Aim: a crystal among 9 crystals of space group P2/m that contain tellurium with a volume per atom of 30.9 Å³, within 0.4 Å³. Method: PBEsol in CP2K 2026.2, one candidate at a time.

The candidates and their known mean atomic masses:

```
candidate     mean atomic mass (u)
ZrCrAgTe4                   108.78
Pb4TeSeSO                   135.43
PdSnTe2S2                    90.74
AuBiTe4                     152.72
Ge2Sn4Te3Se3                103.32
PdPtTe2S2                   103.47
VPdTe2S2                     79.45
Pb4TeSeS2                   137.44
SnPbTeSe                    133.12
```

For crystals of space group P2/m that contain tellurium, earlier results show the mean atomic mass and the volume per atom mostly rising together: a higher mean atomic mass, a larger volume per atom. I choose the candidates with this in mind.

Run 1: PdSnTe2S2, with a volume per atom of 23.9 Å³. The value is below the target. I move to Pb4TeSeS2, whose mean atomic mass is higher (137.44 u), and obtain 29.5 Å³. A straight line through the last two results puts the target at a mean atomic mass of about 149.11 u. Among the remaining candidates, AuBiTe4 comes nearest (152.72 u). It gives 30.6 Å³. The result is close enough to 30.9 Å³, so this crystal is my answer.